We go through 14 crystals that contain zinc one at a time, computing the band gap with PBE in CP2K, until one lands within 0.1 eV of 2.1 eV. Before these calculations, another method, PBEsol, relaxes the crystal structures. The mean atomic mass is already known for every candidate:

\begin{tabular}{lr}
\hline
candidate & mean atomic mass (u) \\
\hline
ZnCu2SnO4 (P-3m1) & 46.90 \\
MgZnAgSn (F-43m) & 79.07 \\
ZnCdSiTe4 (Aem2) & 102.33 \\
ZnCdNi4O8 (I-4) & 38.61 \\
ScZnAlO4 (R3m) & 28.76 \\
ZnIrAs2 (R3m) & 101.86 \\
Mg3Zn4InPt4 (Pmm2) & 102.46 \\
ZnCu3Pd2 (P-3m1) & 78.14 \\
Mg3Zn3Se2S4 (R3) & 46.27 \\
Zn3SeS2 (R3) & 56.54 \\
ZnSiN2 (R-3m) & 30.37 \\
ZnS (zinc blende) & 48.72 \\
Mg6ZnO7 (R-3m) & 23.09 \\
ZnRh2O4 (spinel) & 47.89 \\
\hline
\end{tabular}

Within crystals that contain zinc, earlier results show that a higher mean atomic mass mostly means a smaller band gap. The search relies on this rule for these crystals only.

1. The calculation for ZnIrAs2, our first pick, gives 0.0 eV.
2. Too low. We pick Zn3SeS2 with a lower mean atomic mass of 56.54 u and obtain 1.8 eV.
3. A straight line through the last two results puts the target at a mean atomic mass of about 48.99 u. Of the candidates left, ZnS comes nearest (48.72 u) and gives 2.2 eV.

This crystal is the one the search looks for, so it stops here.